Biaxial strain in the (0001) plane required for a target band gap in LiNbO2 (P6_3/mmc)

Calculations with GLLB-SC in GPAW determine the biaxial strain in the (0001) plane at which the band gap of LiNbO2 (P6_3/mmc) comes to 2.306 eV, within 0.009 eV. The crystal structures were relaxed beforehand with PBE. Runs are available only at -1, -0.5, 0, +0.5 and +1 %.

A first calculation at 0 % yields 2.347 eV. This is too high, and one run does not show which way to go. A second run at -1 % gives 2.440 eV. A linear estimate from the last two results puts the target near +0.44 %. The closest setting is +0.5 %, which gives 2.304 eV. This meets the target of 2.306 eV within the tolerance, and the search stops after three runs.